Calculations with PBE0@PBE in GPAW were used to determine at which number of layers the band gap of SnS2 (CdI2 type) came to 3.01 eV, within 0.01 eV. The structures used here had previously been relaxed with PBE+D3(BJ). Runs were possible at 1, 2, 3 and 5 layers and at no intermediate or further settings.

The first run, at 1 layer, gave 3.10 eV.

At the outermost setting the value was too high. This left the settings on one side only, and of these 2 layers was taken next. It gave 3.01 eV.

This met the target within the tolerance, which concluded the search.